The goal is a density of 2.39 g/cm³, within 0.20 g/cm³, and the candidates are 12 crystals that contain titanium. Calculations with r2SCAN in the unnamed plane-wave code are done for one candidate at a time. Below is a table of the candidates and their known mean atomic mass.

| candidate | structure | mean atomic mass (u) |
|---|---|---|
| ZrHfTi2Pb4O12 | I4mm | 69 |
| Ti3AlN2 | P6_3/mmc | 33 |
| TiCoO3 | R-3 | 31 |
| TiSi2 | fluorite | 35 |
| Ti2AlN | P6_3/mmc | 34 |
| LiTi2 | I4/mmm | 34 |
| TiO2 | P3_121 | 27 |
| Zr2TiNiSi4 | Pm | 50 |
| Ti2Al2NiCu2Pt | P-4m2 | 66 |
| TiVSiGe | Cmm2 | 50 |
| Ti3Ni3SiGe2 | P-62m | 55 |
| ScTiO3 | Pmn2_1 | 28 |

Since earlier results for crystals that contain titanium mostly pair a higher mean atomic mass with a higher density, the mean atomic mass of each candidate serves as a guide to its density.

1. We start with Ti3AlN2, which gives 4.64 g/cm³.
2. The result is above the target. We therefore move to a crystal with a lower mean atomic mass, namely TiO2 (27 u), which gives 2.25 g/cm³.

This crystal meets the requirement, and the search ends here.